### The uniaxial stress of Mg2As2O7 (C2/m) as a function of the strain along [100] under uniaxial stress

To find out at which strain along [100] under uniaxial stress the uniaxial stress of Mg2As2O7 (C2/m) equals -0.7 GPa to within 0.1 GPa, a series of CHGNet 0.3.0 calculations was run in the chgnet package. Only the settings -1.6, -0.8, +0.8 and +1.6 % were available for the runs.

The first run, at -1.6 %, gives -1.6 GPa. It is known that more stretching needs more tensile stress. As the current value was too low, this pointed towards +0.8 %, and that run returned 0.5 GPa. From a linear estimate based on the last two runs, the target should be reached at about -0.57 %. Running at the nearest available setting, -0.8 %, gives -0.7 GPa. Since this result lies within the tolerance, the search was complete after three runs.